I wanted the share of O replaced by S at which NaO (P-62m) has a band gap of 1.01 eV, to within 0.05 eV. To find it, I ran PBE+D3(BJ) in Quantum ESPRESSO. All structures come from an earlier relaxation with PBEsol. The only settings available for runs are 0, 16.7, 66.7, 83.3 and 100 %.

First run: 0 %, result 1.95 eV. The next run uses 16.7 % and gives 1.48 eV. I chose it because the first run, made at the extreme setting, gave a result that was too high, so only settings on one side were left.

Right direction, not far enough yet. Next is 66.7 %, giving 1.16 eV. Drawing a straight line through the last two results puts the target near 90 %. So next is 83.3 %, giving 0.98 eV. This lies within the tolerance, which ends the search after four runs.